Among 12 crystals of space group I4/mcm, I search for a longitudinal speed of sound of 3.1 km/s within 0.1 km/s, using PBEsol in the unnamed code for one candidate after another. The mean nearest-neighbour distance of each candidate is known from earlier calculations and is listed below.

| candidate | mean nearest-neighbour distance (Å) |
|---|---|
| Ta2Pt | 2.6739 |
| KInS2 | 2.6975 |
| Th2Cu | 2.9710 |
| RuGe2 | 2.5439 |
| InAu2 | 2.7816 |
| GaTlTe2 | 2.8362 |
| FeBi2 | 2.8893 |
| CoGe2 | 2.4804 |
| AlInTe2 | 2.8185 |
| Ir3Ge | 2.5152 |
| Th2Al | 3.0634 |
| Ta2Co | 2.5440 |

My choice was guided by earlier results for crystals of space group I4/mcm. In these, a larger mean nearest-neighbour distance mostly comes with a lower longitudinal speed of sound.

The first candidate is CoGe2, with a longitudinal speed of sound of 5.6 km/s. To bring the value down, I pick FeBi2, with a larger mean nearest-neighbour distance (2.8893 Å), and get 3.1 km/s. FeBi2 meets the target with 3.1 km/s, after two runs.